Target: a volume per atom of 17.89 Å³ ± 0.03 Å³ for GaPt2Sb (Pmn2_1). Parameter varied: biaxial strain in the (001) plane. Method: PBEsol, VASP 6.6.1. The protocol allows calculations at -1.2, 0, +1.2 and +2.4 % and at no intermediate or further settings.

First setting: 0 %. Result: 17.68 Å³.

At this stage the result is too low, and stretching a crystal usually gives it more volume. Setting +1.2 % is therefore run next. It gives 17.83 Å³.

Not far enough yet. The next setting, +2.4 %, lies further in the same direction and returns 17.98 Å³.

Settings +1.2 % and +2.4 % are neighbours, and the target of 17.89 Å³ lies between their results. Neither result is acceptable. The closest is that for +1.2 %, namely 17.83 Å³, and linear interpolation between the two suggests the target would be met at about +1.7 %.